# Searching for a wanted band gap across crystals that contain gallium

Among 10 crystals that contain gallium, we look for one whose band gap comes to 0.967 eV, allowing 0.080 eV either way. We calculate the band gap with LDA in FLEUR MaX-R8.1, one crystal at a time. The crystal structures used here were relaxed beforehand with a different method, PBEsol. We already know the mean atomic mass of every candidate. It is shown in the table below.

```json
[
  {"candidate": "Al2GaP3", "structure": "I-4m2", "mean atomic mass (u)": 36.10},
  {"candidate": "Al2GaInN4", "structure": "P-42m", "mean atomic mass (u)": 36.82},
  {"candidate": "AlGaO3", "structure": "R32", "mean atomic mass (u)": 28.94},
  {"candidate": "YGaN2", "structure": "P3m1", "mean atomic mass (u)": 46.66},
  {"candidate": "Be2GaCuS4", "structure": "I-42m", "mean atomic mass (u)": 34.94},
  {"candidate": "GaCo", "structure": "CsCl type", "mean atomic mass (u)": 64.33},
  {"candidate": "AlGa2Sb2As", "structure": "P3m1", "mean atomic mass (u)": 80.81},
  {"candidate": "TiGa2", "structure": "P6/mmm", "mean atomic mass (u)": 62.44},
  {"candidate": "LiGa2Pt", "structure": "Heusler", "mean atomic mass (u)": 85.37},
  {"candidate": "VGaNi2", "structure": "Heusler", "mean atomic mass (u)": 59.51}
]
```

Let us use what is already known about crystals that contain gallium. For these crystals, earlier results show that a higher mean atomic mass mostly comes with a smaller band gap, and this helps us decide which candidate to try.

We start with Be2GaCuS4, whose band gap comes out as 2.058 eV.

Since the value exceeds the target, the next candidate should have a higher mean atomic mass. The calculation for YGaN2, whose mean atomic mass is 46.66 u, gives 0.934 eV.

This matches the target of 0.967 eV, so this crystal is the one we were looking for. The search took two runs.